Here the question is at what share of N replaced by C the mean nearest-neighbour distance of Zr3HfN4 (Cmmm) comes to 2.275 Å within 0.003 Å, and it is answered by PBE calculations run in Quantum ESPRESSO 7.5. At 0, 25, 50, 75 and 100 %, and at no other setting, runs could be performed.

A value of 2.309 Å is obtained in the first run, at 50 %.

A second run at 75 % is needed, since the first value lies above the target and says nothing about the direction. It returns 2.326 Å.

Since the result moved the wrong way, 0 % is tried next, which lies on the other side and gives 2.276 Å.

Since this is within the tolerance, no further runs are needed, and the search is complete after three runs.